# Searching crystals that contain aluminium for a chosen minimum direct gap

We want to find, among 11 crystals that contain aluminium, a crystal whose minimum direct gap is 1.58 eV, allowing 0.10 eV. The minimum direct gap is calculated for one candidate after another with G0W0@PBE in VASP. Before these calculations, the structures had been relaxed with a different method, r2SCAN.

For every candidate we already have the mean atomic mass, and the table gives it.

\begin{tabular}{lrr}
\hline
candidate & structure & mean atomic mass (u) \\
\hline
HfAl2PbO6 & P4/mmm & 54 \\
ScAl3N4 & Pm-3m & 23 \\
Al2SbP & P3m1 & 52 \\
AlAs & wurtzite & 51 \\
AlGaB2N4 & Cm & 22 \\
YAl5N6 & P-3m1 & 26 \\
AlBN2 & P-4m2 & 16 \\
Al2SbAs & P3m1 & 63 \\
AlGaIn2P4 & R3m & 56 \\
LaAlO3 & P3m1 & 43 \\
Al2GaSb3 & Imm2 & 81 \\
\hline
\end{tabular}

Earlier results for crystals that contain aluminium show that those with a higher mean atomic mass mostly have a smaller minimum direct gap, and this guides the choice.

Our first choice is HfAl2PbO6. The result is 4.29 eV.

We are above the target, so we move to a higher mean atomic mass and take Al2GaSb3 (81 u). The result is 1.59 eV.

This crystal satisfies the requirement, and we can stop after two runs.